The search covers 15 crystals that contain cadmium. The target is a formation energy of −1.240 eV/atom with a tolerance of 0.090 eV/atom, and each candidate is calculated singly with PBEsol in VASP. The table below lists the mean nearest-neighbour distance for each candidate. These values come from earlier calculations.

```
candidate        structure  mean nearest-neighbour distance (Å)
HfCdAs2O8            I-4m2                               1.7929
CsCd4P3             P4/mmm                               2.7735
MgCd2Hg3S6            P3m1                               2.5140
ZnCd3TeSe3            P3m1                               2.5894
Mg3CdO4                 Pm                               1.9929
Mg5Cd2Hg3TeSeS8         Pm                               2.4975
Cd3TeSe2              P2/m                               2.8347
Cd3P2                Pn-3m                               2.6623
Zn2CdSnO4             P3m1                               2.0740
Zn3CdSe8               R-3                               2.4705
MnCdTe2              P-3m1                               2.8923
Mg4CdO5              I-4m2                               2.0006
Zn5CdSe4S2              R3                               2.3906
CdAg3             P6_3/mmc                               2.8826
CdAg2SiSe2S2            C2                               2.3189
```

For crystals that contain cadmium, those with a larger mean nearest-neighbour distance have mostly shown a higher formation energy in earlier results. The choice of the next candidate follows this pattern.

For the first candidate, CsCd4P3, the formation energy is −0.176 eV/atom.

This result is too high. A crystal with a smaller mean nearest-neighbour distance is taken next. This is CdAg2SiSe2S2, with a mean nearest-neighbour distance of 2.3189 Å, and it gives −0.384 eV/atom.

The target lies below this value. The next crystal should have a smaller mean nearest-neighbour distance, and Mg4CdO5, at 2.0006 Å, is chosen. Its result is −2.336 eV/atom.

Drawing a straight line through the two latest results gives a mean nearest-neighbour distance of roughly 2.1793 Å. Among those left, Zn2CdSnO4 lies nearest, at 2.0740 Å. It yields −1.182 eV/atom.

This crystal meets the target of −1.240 eV/atom within the tolerance. Four runs were needed in total.